For 8 crystals that contain tin, the question is which one reaches a band gap of 3.1 eV within 0.1 eV. One candidate after another is calculated with PBE, using GPAW 26.7.0 with local orbitals. Each candidate's mean atomic mass, known beforehand, is given in the following table.

\begin{tabular}{lr}
\hline
candidate & mean atomic mass (u) \\
\hline
Sn2TeS (P4/mmm) & 99.27 \\
Si5SnC6 (Cm) & 27.60 \\
ZnSnO3 (C2/m) & 46.42 \\
Si3SnO8 (Immm) & 27.58 \\
ZnSnO3 (R3c) & 46.42 \\
Si4Ge6SnPb (C2) & 72.84 \\
HfSi2SnO8 (Imm2) & 40.11 \\
TiSiSn2O8 (Immm) & 36.78 \\
\hline
\end{tabular}

Earlier results for crystals that contain tin show that those with a higher mean atomic mass mostly have a smaller band gap, and this guides the choice.

1. First in line is Si5SnC6. Its calculated band gap is 2.0 eV.
2. This is too low, so a crystal with a lower mean atomic mass comes next: Si3SnO8, whose mean atomic mass is 27.58 u. It gives 3.0 eV.

In total two runs were needed to find the crystal that was looked for.